Calculations with PET-OMAD-S in UPET 0.3.1 are carried out on 12 crystals that contain lithium, one at a time, to find one with a transverse speed of sound of 2.04 km/s, within 0.10 km/s.

The table below lists the previously calculated mean nearest-neighbour distance for each of the candidates.

| candidate | mean nearest-neighbour distance (Å) |
|---|---|
| Li2AlGaTe4 (I-4) | 2.6488 |
| Li2Zn2AsP (P-4m2) | 2.4852 |
| Li2CuP (P6_3/mmc) | 2.4200 |
| RbLiSe (P4/nmm) | 2.8980 |
| Li9Bi2Sb (Immm) | 2.8337 |
| NaLi7Se4 (P-43m) | 2.5985 |
| LiBS2 (I-42d) | 2.0488 |
| LiNO3 (R-3c) | 1.4316 |
| LiInGe (half-Heusler) | 2.7241 |
| Li4Al4Si3Ge (P-43m) | 2.5542 |
| Li2InPb (P4/mmm) | 2.9724 |
| Li2Cd5 (P4/mbm) | 2.9125 |

Earlier results for crystals that contain lithium show that those with a larger mean nearest-neighbour distance mostly have a lower transverse speed of sound. This relation is used to guide the choice of candidates. For Li2CuP, the first crystal considered, the calculation gives 3.69 km/s. This is too high, so a crystal with a larger mean nearest-neighbour distance is chosen next: Li2InPb, with a mean nearest-neighbour distance of 2.9724 Å. It gives 1.54 km/s. On a linear estimate from the last two results, the target corresponds to a mean nearest-neighbour distance of about 2.8439 Å. The candidate nearest to this is Li9Bi2Sb, at 2.8337 Å, and the calculation gives 2.09 km/s. The value agrees with the target of 2.04 km/s within the tolerance, so this crystal is the one being looked for.